Searching crystals that contain selenium for a crystal with the wanted mean nearest-neighbour distance

The question is which of 12 crystals that contain selenium has a mean nearest-neighbour distance of 2.6931 Å, within 0.0200 Å. I calculate the mean nearest-neighbour distance with r2SCAN+rVV10 in the unnamed code, one candidate at a time.

I start from the known mean atomic mass of the candidates, listed here.

```
candidate,structure,mean atomic mass (u)
NbWSe3S,Pmm2,90.95
Mo4Te3Se3S2,P3m1,88.97
In4SeS3,R3m,79.30
Pb5Te3Se2,R-3m,157.67
Ge2SeS,R-3m,64.07
Cu4SeO,P-43m,58.19
PbSe,Cmcm,143.09
Sn4Se7S,P3m1,88.31
ZnSiPbSe4,I-4,88.08
CdPbSe2,P-6m2,119.39
SnPbSeS,R3m,109.24
WMo2Te2Se2S2,P3m1,94.78
```

Among crystals that contain selenium, a higher mean atomic mass mostly goes with a larger mean nearest-neighbour distance, according to earlier results. That guides which candidate I try.

I start with PbSe, which gives 2.8085 Å. Since the result lies above the target, I pick CdPbSe2, whose mean atomic mass is lower at 119.39 u. It gives 2.6946 Å. This meets the target 2.6931 Å within the tolerance, and the search ends with this crystal.